Search across 12 films that contain gold. Target work function: 4.500 eV ± 0.100 eV. Each candidate is run with PBEsol in Quantum ESPRESSO.

Mean nearest-neighbour distance of the candidates, from earlier calculations:

| candidate | crystal structure | film | mean nearest-neighbour distance (Å) |
|---|---|---|---|
| AuPt(101) | P4/mmm | 9.1 Å | 2.7062 |
| Cu2AuO6(001) | – | 7 Å, Cu at the surface | 1.9673 |
| Au7Pd2(110) | – | 13 Å, Pd at the surface | 2.7440 |
| AuSb2(001) | Pa-3 | 6.7 Å | 2.7107 |
| In2Au(110) | antifluorite | 4.6 Å | 2.8205 |
| Ca2Au2Pb(100) | P4/mbm | 4.0 Å | 2.9377 |
| Hf2Au(001) | I4/mmm | 11.6 Å | 2.9161 |
| CuAuSn2(010) | Imm2 | 15.7 Å | 2.6280 |
| Cu2Au(111) | – | 7 Å, Cu at the surface | 2.6392 |
| Sr4AuAsC2(001) | – | 10 Å, As at the surface | 2.4715 |
| Y3CuAu(100) | – | 8 Å, Cu at the surface | 2.8177 |
| LaAu(010) | Cmcm | 17.0 Å | 3.0923 |

Among films that contain gold, earlier results link a larger mean nearest-neighbour distance to a smaller work function in most cases. The search uses this to pick the next candidate.

Starting point In2Au(110), result 4.292 eV. This lies below the target. A crystal with a smaller mean nearest-neighbour distance is tried next: Y3CuAu(100), at 2.8177 Å. The result is 3.347 eV. Y3CuAu(100) moves away from the target despite its mean nearest-neighbour distance. The rule of thumb is only rough. Result too low. Next candidate CuAuSn2(010), mean nearest-neighbour distance 2.6280 Å, smaller than before. Result 4.532 eV. Result for CuAuSn2(010), 4.532 eV, satisfies the target of 4.500 eV after three runs.